Using LDA in CP2K, we go through 9 crystals of three elements one at a time, looking for an effective electron mass of 0.35 mₑ within 0.01 mₑ. For the structures, we relied on a prior relaxation with r2SCAN. The table lists the band gap of each candidate, as known from earlier calculations.

| candidate | structure | band gap (eV) |
|---|---|---|
| GaInP2 | P-4m2 | 0.67 |
| K2SnBr6 | Fm-3m | 0.92 |
| Ag5PS4 | Cmc2_1 | 0.64 |
| Al7As5P2 | R3m | 1.42 |
| Al4SbAs3 | Pmm2 | 0.89 |
| MgZn4O5 | I-4m2 | 0.96 |
| YIn5N6 | P31m | 0.48 |
| Al4As3P | R3m | 1.43 |
| Si3Sn3N8 | Pm | 1.65 |

The choice is guided by earlier results for crystals of three elements, in which those with a larger band gap mostly have a larger effective electron mass. First up is YIn5N6, with an effective electron mass of 0.09 mₑ. Below the target, so we choose Al4As3P, whose band gap of 1.43 eV is larger, and obtain 0.36 mₑ. This is the crystal we were looking for, found after two runs.